### Search for the biaxial strain in the (11-20) plane that gives InAu3Sn4 (P-3m1) a target volume per atom

The question is at which biaxial strain in the (11-20) plane the volume per atom of InAu3Sn4 (P-3m1) reaches 24.581 Å³, within 0.020 Å³. Calculations with PET-MAD-S 1.6 in UPET answer it. Only the settings -2.25, -1.5, -0.75 and 0 % are available for runs.

The search starts at -1.5 %. The result is 24.271 Å³. The last result was too low. It follows from physics that stretching a crystal usually gives it more volume. The search accordingly proceeds to -0.75 %. The run gives 24.421 Å³. The last two results define a straight line. It meets the target near +0.05 %. The next run is at 0 %, the nearest available setting, and gives 24.571 Å³. The target of 24.581 Å³ is met within the tolerance. The search stops here.

The table below lists all runs described above, in the order in which they were made.

| strain (%) | volume per atom (Å³) |
|---|---|
| -1.5 | 24.271 |
| -0.75 | 24.421 |
| 0 | 24.571 |